## Adjusting pressure to reach a set mean nearest-neighbour distance for BaNi2As2 (I4/mmm)

At which pressure does the mean nearest-neighbour distance of BaNi2As2 (I4/mmm) come to 2.5387 Å, within 0.0030 Å? This is determined by calculations with PBEsol in CP2K. The available settings are limited to 0, 4, 8 and 16 GPa, and no runs are possible in between.

At 16 GPa, the first calculation yields 2.4970 Å.

The result so far is too low, and pressure usually brings the atoms closer together. On that basis the search continues with 4 GPa, which returns 2.5381 Å.

This is within tolerance of the target, and the search ends.